Using GPAW with revPBE+D3(BJ), I determine which of 12 crystals that contain aluminium has a minimum direct gap of 3.03 eV, to within 0.10 eV, by calculating one candidate after another. The table below lists the mean nearest-neighbour distance of each candidate, taken from earlier calculations.

| candidate | mean nearest-neighbour distance (Å) |
|---|---|
| AlInSbAs (Pmm2) | 2.5668 |
| Al4Se3S (P3m1) | 2.4126 |
| AlInSbP (Pmm2) | 2.5027 |
| AlH3 (R-3c) | 1.7082 |
| Al2SeS (P-6m2) | 2.3784 |
| Al3InN4 (P3m1) | 1.9128 |
| AlP (wurtzite) | 2.3481 |
| Al2GaP3 (P3m1) | 2.3510 |
| Al4SeS3 (P3m1) | 2.3427 |
| Al2GaSb3 (P3m1) | 2.6438 |
| MgAl2C2 (P-3m1) | 2.0875 |
| Al2GaAs3 (P3m1) | 2.4450 |

For crystals that contain aluminium, earlier results show the mean nearest-neighbour distance and the minimum direct gap mostly moving in opposite directions: a larger mean nearest-neighbour distance, a smaller minimum direct gap. I choose the candidates with this in mind.

1. Run 1: Al2GaSb3, with a minimum direct gap of 0.74 eV.
2. With the result below the target, I go to a smaller mean nearest-neighbour distance and calculate MgAl2C2 (2.0875 Å). It gives 2.97 eV.

The result is close enough to 3.03 eV, so this crystal is my answer.